The question is which of 14 crystals of space group P-6m2 that contain nitrogen has a density of 9.243 g/cm³, within 0.200 g/cm³. It is answered by calculating the density of the candidates one by one, with PET-OMat-S in UPET. For all candidates, the mean atomic mass is known in advance. It is given in the table below.

```
candidate  mean atomic mass (u)
HfTa5N6                   97.27
Hf2NCl                   101.61
TaNbVN3                   61.14
CrMo2N3                   47.65
ZrGeN2                    47.97
TiVMo2N4                  43.34
ZnSnN2                    53.03
InAlN2                    42.45
Zr2NCl                    57.98
ScV2BrN2                  42.46
ZrVN2                     42.55
Ti2NCl                    36.30
RuMoCN                    55.76
TaRu2N3                   70.85
```

For crystals of space group P-6m2 that contain nitrogen, the mean atomic mass and the density have mostly risen together in earlier results: a higher mean atomic mass went with a higher density. The next candidate is chosen on this basis. The first candidate is Ti2NCl, for which a density of 4.766 g/cm³ is obtained. The value is too low. The next candidate is therefore TaRu2N3, whose mean atomic mass of 70.85 u is higher, and 11.063 g/cm³ is found for it. The next candidate is chosen with a straight line through the last two results, which meets the target at a mean atomic mass of about 60.86 u. This is closest to TaNbVN3 (61.14 u), which gives 9.878 g/cm³. By a linear estimate through the last two points, a mean atomic mass of about 55.94 u would be needed. Of the candidates not yet calculated, RuMoCN comes nearest, at 55.76 u, and its result is 9.135 g/cm³. The crystal that was sought has thus been found.